### A target mean nearest-neighbour distance among crystals that contain copper

The task: find, among 13 crystals that contain copper, a crystal whose mean nearest-neighbour distance is 2.42 Å within 0.02 Å. We run PBEsol in VASP, one candidate at a time. For all candidates the mean atomic mass is known in advance:

| candidate | structure | mean atomic mass (u) |
|---|---|---|
| GaCuSiO4 | C2/m | 32 |
| CdCuSe2 | R3m | 83 |
| AlInCuAuTe4 | I-4 | 114 |
| Cu3Au2Sn | C2 | 117 |
| CsHfCu3Se4 | P-43m | 91 |
| Li2CuP | P6_3/mmc | 27 |
| Fe2Cu2Te3S | C2 | 82 |
| NbCu3S2O2 | Cmm2 | 47 |
| Ba2CuAgO3 | Cm | 71 |
| Al4CuRu | Cmmm | 45 |
| CoNiCuRu | F-43m | 71 |
| Ti3Cu2 | I4/mmm | 54 |
| Al3CoNiCu | P4mm | 44 |

Earlier results for crystals that contain copper show that those with a higher mean atomic mass mostly have a larger mean nearest-neighbour distance. We use this to choose the next candidate.

Starting with Cu3Au2Sn, we get 2.64 Å.

Too high. We move to a lower mean atomic mass and take CsHfCu3Se4, with 91 u, which gives 2.57 Å.

The linear estimate from the last two results is a mean atomic mass of about 35 u. Of those left, GaCuSiO4 is nearest at 32 u: 1.77 Å.

From the last two results, a straight line gives a mean atomic mass of about 80 u. Closest among the rest is Fe2Cu2Te3S at 82 u, which gives 2.31 Å.

A linear estimate through the last two points suggests a mean atomic mass near 92 u. CdCuSe2, with 83 u, is the nearest candidate left, and it gives 2.43 Å.

This is the crystal we were after, found after five runs.